We look for an elastic constant C33 of 391 GPa, within 20 GPa, among 15 crystals of space group R-3m, calculating one candidate at a time with PET-MAD-S 1.6 in UPET. Earlier calculations give the mean nearest-neighbour distance of each candidate:

| candidate | mean nearest-neighbour distance (Å) |
|---|---|
| ZnPb3S4 | 2.838 |
| La2GaAu4Sb | 2.909 |
| Zr2SeC | 2.454 |
| YGa4N5 | 2.166 |
| SiGe | 2.374 |
| Sc2Ga2InN5 | 2.186 |
| BaCaCl2F2 | 2.736 |
| ZnSnSe2 | 2.769 |
| Ge4SeS3 | 2.728 |
| V2SiC | 2.160 |
| Y5Al2N7 | 2.330 |
| Ge5SnN8 | 1.941 |
| CuAu6 | 2.800 |
| ZrV3C4 | 2.133 |
| Sc3InN4 | 2.250 |

Earlier results show a rule for crystals of space group R-3m: if the mean nearest-neighbour distance is larger, the elastic constant C33 is mostly lower. The choice follows this rule.

The first candidate is ZrV3C4, with an elastic constant C33 of 429 GPa. That is too high, so the next crystal should have a larger mean nearest-neighbour distance: Sc2Ga2InN5, with 2.186 Å. It gives 447 GPa. The result for Sc2Ga2InN5 moved away from the target, against the rule of thumb, so mean nearest-neighbour distance is not all that counts. We continue the search. Since the value is too high, the next candidate has a larger mean nearest-neighbour distance: Y5Al2N7 with 2.330 Å, giving 367 GPa. Fitting a straight line to the last two points suggests a mean nearest-neighbour distance of about 2.287 Å. The candidate closest to that is Sc3InN4 (2.250 Å): 403 GPa. That matches 391 GPa closely enough, and we have found our crystal.